Tuning the volume per atom of HfSe2 (CdI2 type) by strain along [11-20] under uniaxial stress

Using rev-vdW-DF2 in Quantum ESPRESSO 7.5, we search for the strain along [11-20] under uniaxial stress at which HfSe2 (CdI2 type) has a volume per atom of 24.55 Å³, to within 0.03 Å³. Calculations are available only at -2.4, -1.6, -0.8 and 0 %.

At 0 %, the first calculation yields 24.86 Å³. It is known that stretching a crystal usually gives it more volume. As the result was too high, the search moved to -0.8 % and obtained 24.74 Å³. Drawing a straight line through the last two results gives about -2.07 % for the target. At -2.4 %, the nearest setting available, the result is 24.47 Å³. The linear estimate from the last two runs places the target near -1.93 %. We run at -1.6 %, the closest available setting, and obtain 24.61 Å³. The search ends unsuccessfully: -2.4 % and -1.6 % are neighbours whose results enclose 24.55 Å³, yet both miss the tolerance. Interpolating linearly gives about -1.94 %. Of the two, -1.6 % is closer, at 24.61 Å³.